### Finding the strain along [0001] under uniaxial stress that gives CdS (wurtzite) a chosen minimum direct gap

For CdS (wurtzite), we search for the strain along [0001] under uniaxial stress that brings the minimum direct gap to 2.43 eV, accepting any result within 0.01 eV. All runs use DD-r2SCANH in VASP 6.6.1. The atomic positions and cell shapes had already been relaxed with r2SCAN, not with the method used for these calculations. Runs are available at 0, +1, +2 and +3 % and at no other settings.

We begin at 0 % and obtain 2.56 eV. With the first run at a limit of the range and its value too high, the remaining choices all lie on one side. The run at +1 % yields 2.52 eV.

The linear estimate from the last two runs is about +3.2 %. The nearest setting we can use is +3 %, and it gives 2.43 eV. With this result inside the tolerance, we stop after three runs.

For reference, the runs are listed below in the order in which they were made.

| strain (%) | minimum direct gap (eV) |
|---|---|
| 0 | 2.56 |
| 1 | 2.52 |
| 3 | 2.43 |